We searched 14 crystals of space group Cm that contain sulfur for one with a mean nearest-neighbour distance of 2.546 Å, within 0.008 Å. Each candidate was calculated in turn with Stillinger-Weber in LAMMPS 22 Jul 2025. The table lists the mean atomic mass of each candidate, which was already known.

| candidate | mean atomic mass (u) |
|---|---|
| ZnHg3Te2S2 | 123 |
| Zn2Hg3Se2S3 | 99 |
| Zn3Cd2Se2S3 | 68 |
| Zn3Cd5Te2Se2S4 | 81 |
| Hg6Se5S | 136 |
| Zn4HgSe2S3 | 72 |
| Cd6Se5S | 92 |
| ZnCd4Se3S2 | 82 |
| Cd3HgTeSe2S | 107 |
| Zn6Se5S | 68 |
| Zn2CdSe2S | 72 |
| Cd4HgS5 | 81 |
| ZnCd5Se5S | 88 |
| Cd3HgS4 | 83 |

We guided the choice by a trend seen in earlier results for crystals of space group Cm that contain sulfur. Those with a higher mean atomic mass mostly show a larger mean nearest-neighbour distance.

1. The first calculation, for ZnCd4Se3S2, gives 2.501 Å.
2. The result falls short of the target. Cd6Se5S, with its higher mean atomic mass of 92 u, gives 2.588 Å.
3. A straight line through the last two results points to a mean atomic mass near 87 u. The nearest candidate left is ZnCd5Se5S (88 u), and it gives 2.532 Å.

The search ended without a match. From the results so far and the search rule, the wanted crystal should have a mean atomic mass between 88 u and 92 u. None of the untried candidates lies in this range. The closest result was that of ZnCd5Se5S, with 2.532 Å.